A crystal of required net spin moment per atom, sought among crystals of four elements

Candidates are drawn from 12 crystals of four elements, and for each in turn the net spin moment per atom is calculated with PBE in Quantum ESPRESSO 7.5. The aim is a value of 1.2 μB, within 0.1 μB. Before these calculations, the structures were relaxed with PBEsol. Earlier calculations give the density of states near the Fermi level of every candidate, as set out in the following table.

\begin{tabular}{lrr}
\hline
candidate & structure & DOS within 0.2 eV of the Fermi level (states/eV per atom) \\
\hline
BaFe2BiP & I4mm & 0.79 \\
MnGa2PbO6 & P-6m2 & 0.14 \\
ZrVCoSi2 & I-4m2 & 0.69 \\
MnNiAuGe & F-43m & 0.57 \\
MnCoNiGe & F-43m & 0.90 \\
Mn2CoNiGe2 & P-6m2 & 0.74 \\
Ba2CuWO6 & Fm-3m & 0.41 \\
Ti4Cr2CN & P-3m1 & 0.66 \\
ScTiAl2O6 & P-3m1 & 0.19 \\
CoPdTeO & R3m & 0.62 \\
Fe3NiPdPt & P4mm & 1.01 \\
Sr2RuSnO6 & I4/m & 0.49 \\
\hline
\end{tabular}

Among crystals of four elements, a higher density of states near the Fermi level has mostly gone with a larger net spin moment per atom in earlier results, and the choice is guided by this.

The first candidate is Mn2CoNiGe2, with a net spin moment per atom of 1.0 μB. With the result below the target, BaFe2BiP follows, having a density of states near the Fermi level of 0.79 states/eV per atom, which is higher. Its result is 0.1 μB. The value for BaFe2BiP departs from the target rather than approaching it, so the density of states near the Fermi level is only a partial guide. With the result below the target, Fe3NiPdPt follows, having a density of states near the Fermi level of 1.01 states/eV per atom, which is higher. Its result is 1.7 μB. Linear estimation from the last two results points to a density of states near the Fermi level near 0.94 states/eV per atom. MnCoNiGe, whose density of states near the Fermi level is 0.90 states/eV per atom, is the closest left, and it gives 1.2 μB. With the target of 1.2 μB met within the tolerance, the search ends here, after four runs, with this crystal.